Finding the thickness of a film with (100) faces at which Al6CuRu2 (C2/m) reaches a target work function

Exercise: at which thickness of a film with (100) faces does the work function of Al6CuRu2 (C2/m) reach 3.62 eV, within 0.02 eV? Calculations with r2SCAN in VASP 6.6.1 answer this. The search is restricted to 4.2, 8.4, 12.5 and 16.7 Å, since no other settings can be run.

Run 1, at 8.4 Å, gives 3.87 eV. The value is above the target, but one point gives no direction. A second run at 4.2 Å gives 3.61 eV. Close enough to 3.62 eV, within the tolerance. Done.